This experiment determines, with PBEsol in GPAW 26.7.0, the biaxial strain in the (001) plane at which Ge (P4_32_12) has a volume per atom within 0.020 Å³ of 20.715 Å³. Only the settings -0.5, 0, +0.5 and +1 % are available for the calculations.

Run 1, at -0.5 %, gives 20.307 Å³.

At this stage the result is too low, and stretching a crystal usually gives it more volume. Setting +0.5 % is therefore run next. It gives 20.572 Å³.

Estimate (straight line through the last two runs): about +1.04 %. Next run at +1 %, nearest available. Result: 20.703 Å³.

That lies within the tolerance, and no further runs are needed.